Finding the strain along [001] under uniaxial stress that gives TiO2 (I4_1/amd) a chosen maximum zone-centre phonon frequency without LO shift

Using VASP with PBEsol, runs at several values of the strain along [001] under uniaxial stress are made until the maximum zone-centre phonon frequency without LO shift of TiO2 (I4_1/amd) is within 1 cm⁻¹ of 626 cm⁻¹. Runs are available only at the following settings: -2.4, -1.2, 0, +1.2 and +2.4 %.

At -2.4 %, the starting point, the result is 610 cm⁻¹. Since the first value, taken at one end of the available settings, was too low, the remaining candidates all lie on a single side. Next comes -1.2 %, and it gives 616 cm⁻¹.

A linear estimate from the last two runs points to about +0.8 %. The run is made at +1.2 %, the nearest available setting, and yields 626 cm⁻¹. This result is close enough to the target of 626 cm⁻¹, and the search stops after three runs.

The following table gathers every run described so far, listed in the order they were done.

| strain (%) | max. phonon at Γ, no LO shift (cm⁻¹) |
|---|---|
| -2.4 | 610 |
| -1.2 | 616 |
| 1.2 | 626 |